To find the strain along [1-100] under uniaxial stress at which Si3GeSnC3 (P3m1) attains a transverse strain of 0.25 %, within 0.03 %, we performed a series of GFN1-xTB calculations with tblite. Since runs are possible only at -1, -0.5, +0.5 and +1 %, the answer is restricted to these values.

The first calculation, at +0.5 %, gives -0.12 %.

It is known that a crystal that is stretched in one direction usually shrinks across it. As the current result was too low, this pointed to -0.5 % as the next setting, and the run there gave 0.13 %.

Drawing a straight line through the last two points suggests that the target is reached at roughly -0.98 %. At the nearest available setting, -1 %, the calculation yields 0.26 %.

This value lies within the tolerance, so the search was complete after three runs.